Selecting from crystals that contain zinc by formation energy

Calculations with MACE-MPA-0 in MACE 0.3.16 are run on 16 crystals that contain zinc in turn. The aim is a formation energy of -0.479 eV/atom. The tolerance is 0.070 eV/atom. The following table lists the volume per atom of each candidate. These values come from earlier calculations.

```
candidate	structure	volume per atom (Å³)
ZnHgSe2	P3m1	27.2
Ti2ZnPt	P4/mmm	15.7
ZnGeO3	R3c	9.9
Mg3Zn4O7	R3m	12.3
Zn7CdO8	Amm2	12.9
Sr2ZnTeO6	Fm-3m	13.2
ZnSnBi2O6	R3	14.0
Mg3Zn2O5	Immm	9.9
Zn6Cd2Se3S5	P3m1	22.9
HfZnCu2Se4	I-4	23.7
ZnSiN2	Pna2_1	10.6
ThZnIr	P-62m	20.5
Zn2HgS3	P6_3mc	22.3
CdZnS2	P3m1	23.1
ZnIn4CuO8	F-43m	13.2
MgZnSiS4	Imma	19.0
```

Among crystals that contain zinc, a larger volume per atom mostly goes with a higher formation energy. The search uses this to choose the next candidate.

1. Candidate one is HfZnCu2Se4. It yields -0.611 eV/atom.
2. The value is too low. ZnHgSe2 is calculated next, because its volume per atom of 27.2 Å³ is larger. The result is -0.436 eV/atom.

This value, -0.436 eV/atom for ZnHgSe2, lies within the tolerance. The search is complete after two runs.